For NaCu4S4 (P-3m1) I look for the share of S replaced by Se at which the density comes to 4.45 g/cm³, within 0.06 g/cm³, using r2SCAN calculations in VASP 6.6.1. The runs I have available cover 0, 25, 50, 75 and 100 % and nothing in between.

My first calculation is at 75 %. It gives 5.38 g/cm³. So far the result is too high, but one point alone does not show the direction. At 25 % I obtain 4.82 g/cm³. The value moved towards the target without reaching it, so I go further, to 0 %. It gives 4.48 g/cm³. This is near enough to 4.45 g/cm³, and the search is finished.